## Looking through crystals of two elements to match a required density

The task was to find which of 12 crystals of two elements had a density of 8.98 g/cm³, within 0.70 g/cm³. The density was calculated with PBE in GPAW for one candidate at a time. The table below gives the mean atomic mass of every candidate, which was known before the search.

```
candidate             mean atomic mass (u)
TaIr (P4/mmm)                        186.6
Si11C (Pmm2)                          26.7
Si5Ge (P3m1)                          35.5
TaW7 (C2/m)                          183.5
PdPt5 (P-6m2)                        180.3
BaC2 (R-3m)                           53.8
SiGe3 (R3m)                           61.5
TaAs2 (P6_222)                       110.3
Ag2Se (antifluorite)                  98.2
NiCu (P4/mmm)                         61.1
AlCu3 (Cu3Au type)                    54.4
VO2 (P2_1/c)                          27.6
```

For crystals of two elements, earlier results had shown that a higher mean atomic mass mostly went with a higher density. The next candidate was chosen with this in mind.

First, AlCu3 was calculated, giving a density of 7.14 g/cm³. To bring the value up, a candidate with a higher mean atomic mass was needed. The choice was NiCu, at 61.1 u, and its result was 8.91 g/cm³. The result was within the tolerance, so this crystal was the one looked for.